At which biaxial strain in the (111) plane does the volume per atom of PbSe (rock salt) reach 29.7 Å³, within 0.1 Å³? PBE calculations in VASP 6.6.1 are used to find out. Runs are available only at -2, -1, 0, +1 and +2 %.

Run 1 at 0 %: 30.1 Å³. The current value is too high, and stretching a crystal usually gives it more volume. This points to -1 % as the next setting. It gives 29.8 Å³. The search is complete after two runs, since this value is within the tolerance.